**Uniaxial strain along z as a control parameter for the shortest interatomic distance of AlN (wurtzite)**

The question is at which uniaxial strain along z the shortest interatomic distance of AlN (wurtzite) reaches 1.916 Å, within 0.001 Å. We answer it with PBE calculations in the unnamed plane-wave code. Keep in mind that calculations are possible at 0, +0.6, +1.2, +1.8 and +3 % and at no other settings.

The first run, at 0 %, gives 1.902 Å. Known from physics: stretching a crystal usually moves its atoms apart. With the current value too low, the search moves to +0.6 % and obtains 1.905 Å.

From a linear estimate through the two most recent runs, the target should lie at about +2.80 %. The next run is at +3 %, the nearest available setting, and gives 1.916 Å. Since this value is within the tolerance, we stop here, after three runs.